**Matching a prescribed basal-plane Drude plasma energy within a set of crystals of space group I4/mmm**

This section seeks, among 11 crystals of space group I4/mmm, one whose basal-plane Drude plasma energy is 4.492 eV within 0.200 eV. Each candidate is calculated in turn with r2SCAN in the unnamed plane-wave code. For each candidate, the Fermi velocity is already known from earlier calculations and is given in the following table.

| candidate | mean Fermi velocity (×10⁵ m/s) |
|---|---|
| NbPd2 | 3.728 |
| TiAl3 | 4.972 |
| CuPt2 | 3.698 |
| NbRe2 | 6.542 |
| AgAu3 | 12.863 |
| TaNi3 | 4.502 |
| CsN2 | 3.714 |
| Pd3Sn | 8.501 |
| AlCu3 | 10.023 |
| TaNb2 | 5.053 |
| InAg3 | 13.435 |

As earlier results for crystals of space group I4/mmm show, those with a higher Fermi velocity tend to have a higher basal-plane Drude plasma energy, which serves as a guide in choosing candidates.

First, CsN2 is calculated, giving a basal-plane Drude plasma energy of 2.913 eV.

Since the value is too low, a crystal with a higher Fermi velocity is chosen next. This is NbRe2, with 6.542 ×10⁵ m/s, and it gives 8.124 eV.

According to a linear estimate from the last two results, the target lies at a Fermi velocity of about 4.571 ×10⁵ m/s. Among those left, TaNi3 is nearest (4.502 ×10⁵ m/s) and gives 4.477 eV.

With this result inside the tolerance, the search among crystals ends after three runs.